Finding the biaxial strain in the (100) plane that gives Si4Ge3Sn3 (Imm2) a set density

The task is to set the biaxial strain in the (100) plane so that the density of Si4Ge3Sn3 (Imm2) is 4.593 g/cm³, give or take 0.010 g/cm³. We use PET-OMAD-S calculations in UPET. The runs are limited to 0, +1.2, +2.4 and +3.6 %.

We begin with a run at +2.4 %. It gives 4.445 g/cm³.

It is known that stretching a crystal usually lowers its density. The current value is too low, so the next setting was +1.2 %. This run gave 4.520 g/cm³.

We draw a straight line through the last two results. It meets the target at about 0.0 %. So we run at 0 %, the closest available setting, and get 4.592 g/cm³.

This is within the tolerance, and the search is finished.